This section follows a search for the biaxial strain in the plane normal to [111] that brings the minimum direct gap of BeS (zinc blende) to 5.98 eV, with a tolerance of 0.03 eV, based on r2SCAN runs in the unnamed code. Runs are available at -2.5, -2.08, -1.25, -0.83, -0.42 and 0 % and at no other settings, which means the setting in question can only be one of these.

Starting at 0 %, the calculation gives 6.22 eV. With the first run placed at an extreme setting and its result too high, the remaining choices all lay on one side of it. The search therefore continued with -0.83 %, and the result there was 6.07 eV. From a straight line through the last two runs, the target should be reached at about -1.33 %. The next run is therefore made at -1.25 %, the nearest setting available, and gives 5.97 eV. That is close enough to 5.98 eV to fall within the tolerance, and no further runs were needed.